Using CP2K 2026.2 with LDA, a series of runs is made to locate the share of C replaced by N at which the maximum gap near the Fermi level of SiC (P6_3mc) matches 1.51 eV to within 0.05 eV. Structural relaxation was carried out separately, with r2SCAN, before the present calculations were run. It should be borne in mind that the workflow permits runs at 0, 2.78, 6.25 and 25 % alone.

Starting at 25 % yields 1.32 eV. Next is 6.25 %, which gives 1.50 eV. It was chosen because the first run, at an extreme of the range, gave a value below the target, so only one side of the range was left to search. The result is within tolerance, which concludes the search.